Candidates among crystals of space group P-31c with a prescribed lattice parameter a

Among 11 crystals of space group P-31c, a crystal with a lattice parameter a of 5.025 Å, within 0.030 Å, is sought. Calculations with PBE+U in VASP are carried out for one candidate after another.

The following table gives the known mean atomic mass of each candidate.

```
candidate  mean atomic mass (u)
CaCrCuF6                  29.96
NdCrTeO6                  46.65
LiMgNiF6                  22.66
MnAg5AsO6                 58.86
CrCdAgF6                  42.92
HoCrTeO6                  48.95
NaMgVF6                   23.58
VCdCuF6                   37.88
LiGaNiF6                  27.70
VAg5HgO6                  68.22
CdNiCuF6                  38.74
```

Among crystals of space group P-31c, a higher mean atomic mass has mostly been found together with a larger lattice parameter a in earlier results, and the selection was guided accordingly.

1. The calculation for the first candidate, LiMgNiF6, yields 4.971 Å.
2. The last value lies below the target. Moving to a higher mean atomic mass, LiGaNiF6 (27.70 u) is calculated, and 5.009 Å is obtained.

The target 5.025 Å is thereby met, so this crystal was taken as the one looked for.